### On the biaxial strain in the (001) plane needed for a given maximum zone-centre phonon frequency without LO shift in NaLiSe (half-Heusler)

Calculations with PBE in Quantum ESPRESSO 7.5 are used to find at which biaxial strain in the (001) plane the maximum zone-centre phonon frequency without LO shift of NaLiSe (half-Heusler) comes to 257 cm⁻¹, within 1 cm⁻¹. Runs could be performed at -2.25, -1.5, -0.75 and 0 % and at no other settings.

The search begins at 0 %, which gives 237 cm⁻¹. With the first run placed at the extreme end of the range and its result too low, the search could only move in one direction. −0.75 % was therefore tried next, giving 244 cm⁻¹.

A straight line through the last two runs reaches the target at about −2.14 %. The nearest available setting is −2.25 %, which gives 257 cm⁻¹. Since this is within the tolerance of the target value, the search was complete after three runs.